We want to know the share of S replaced by Te for which the mean nearest-neighbour distance of W2MoSe2S4 (single layer) comes to 2.51 Å within 0.01 Å. Calculations with PBEsol, carried out in VASP, will tell us. You are limited to the settings 0, 25, 50, 75 and 100 %, and no runs can be made at values in between.

At 25 %, where we start, the calculation gives 2.45 Å. This is too low, and from a single run we cannot tell which way to go, so we make a second run at 0 %. It gives 2.42 Å.

A straight line through the last two runs reaches the target at about 75 %. The nearest available setting is 75 %, and it gives 2.54 Å. Fitting a straight line through the last two runs, we expect the target at about 56 %, so the next run is at 50 %, the nearest possible setting. It gives 2.49 Å. Although the target of 2.51 Å lies between the results for 50 % and 75 %, which are neighbours among the available settings, neither result is close enough to count. The best we can report is 50 %, giving 2.49 Å. Interpolating linearly between the two results suggests that the target would be reached at about 60 %.